Adjusting biaxial strain in the (100) plane to reach a target strain normal to the plane in Si2GeSnC2 (Cm)

Target for this search: a strain normal to the plane of -0.313 % for Si2GeSnC2 (Cm), within 0.070 %, set by choosing the biaxial strain in the (100) plane. The runs are done with PBE in GPAW. We can run the calculations at -1.5, -0.75, +0.75 and +1.5 %, and at no other settings.

The search begins at +1.5 %, which gives -0.590 %. At present the value is too low. Physics tells us that a crystal that is stretched in a plane usually gets thinner across it, so -0.75 % comes next. Its result is 0.345 %. A straight line through the last two runs reaches the target at about +0.83 %. The nearest available setting is +0.75 %, which gives -0.310 %. That is close enough to -0.313 %, and the search stops after three runs.